The task is to find the share of Si replaced by Ge at which the volume per atom of ZrSi2 (Cmcm) reaches 18.35 Å³, within 0.07 Å³. This is answered by calculations with PET-MAD-S 1.6 in UPET. Runs are possible at 0, 12.5, 62.5, 87.5 and 100 %, and at no intermediate or other setting.

Starting at 12.5 %, the calculation gives 16.96 Å³.

This is below the target. To learn which way to go, a second run is made at 87.5 %, which gives 18.16 Å³.

Drawing a straight line through the last two points puts the target near 99 %. The next run is therefore made at 100 %, the nearest available setting, and gives 18.34 Å³.

This meets the target: at 100 %, the result is 18.34 Å³, after three runs in total.

The following table records each of the runs described above, in the order in which they were made.

| share replaced (%) | volume per atom (Å³) |
|---|---|
| 12.5 | 16.96 |
| 87.5 | 18.16 |
| 100 | 18.34 |